The question here is at which pressure the change in volume per atom of K3W4O12 (Im-3m) reaches −1.78 %, within 0.20 %. We answer it with r2SCAN calculations in the unnamed code. Runs can be done at 4, 8, 12 and 16 GPa, but not at any setting in between or beyond.

We start at 16 GPa and get −5.84 %. The value from the first run, taken at one end of the settings, is too low. Settings on one side are all that is left to try. Next comes 12 GPa, giving −4.55 %. Drawing a straight line through the last two points puts the target near 3.4 GPa, so we run at 4 GPa, the closest setting available, and get −1.65 %. That meets the target of −1.78 %. The search is complete after three runs.